## Finding a crystal with a target maximum atomic spin moment among crystals of space group I4/mmm

Suppose we need a crystal with a maximum atomic spin moment of 2.4 μB, within 0.1 μB, and we have 9 crystals of space group I4/mmm to choose from. The maximum atomic spin moment is calculated with r2SCAN in the unnamed code, one candidate at a time. For these calculations we started from crystal structures that had been relaxed with PBE.

The density of states near the Fermi level of each candidate is already known from earlier calculations, and the table below lists it.

| candidate | DOS within 0.2 eV of the Fermi level (states/eV per atom) |
|---|---|
| SmHfSi | 1.7 |
| TiAl2Ni | 0.6 |
| PrPd2Sb2 | 1.0 |
| PrNi2Sb2 | 1.3 |
| Fe2Ni | 0.7 |
| LaMnBiAs | 1.0 |
| Co2Cu | 0.8 |
| La2NiS4 | 0.6 |
| Ni2Pt | 1.2 |

For crystals of space group I4/mmm, earlier results suggest that a higher density of states near the Fermi level usually goes together with a larger maximum atomic spin moment. This gives us a useful hint about which candidate to try next.

1. To get started, we calculate Ni2Pt and obtain 0.9 μB.
2. This is too low, so we next try a crystal with a higher density of states near the Fermi level: SmHfSi, whose density of states near the Fermi level is 1.7 states/eV per atom. It gives 5.7 μB.
3. From a linear estimate based on the last two results, the target lies at a density of states near the Fermi level of about 1.4 states/eV per atom. Among those left, PrNi2Sb2 is nearest (1.3 states/eV per atom) and gives 2.4 μB.

With this result we have found the crystal we were after, and no further calculations are needed. In total, the search for 2.4 μB took three runs.